**Dependence of the ionisation energy of MgO (rock salt) on thickness of a film with (110) faces**

The question addressed here is at which thickness of a film with (110) faces the ionisation energy of MgO (rock salt) reaches 5.596 eV, within 0.001 eV. It is answered by HSE03 calculations in VASP 6.6.1. The calculations were performed on structures relaxed beforehand with PBE. Within the present scheme, calculations are possible exclusively at 4.5, 10.5, 16.5 and 22.5 Å.

The first run, at 10.5 Å, gives 5.579 eV.

This is too low, and a single run does not show in which direction to move. A second run is therefore made at 4.5 Å, giving 5.275 eV.

Since the last step went the wrong way, the setting is moved to the opposite side, to 16.5 Å, where the value is 5.596 eV.

This value meets the target of 5.596 eV within the tolerance, and no further run is needed.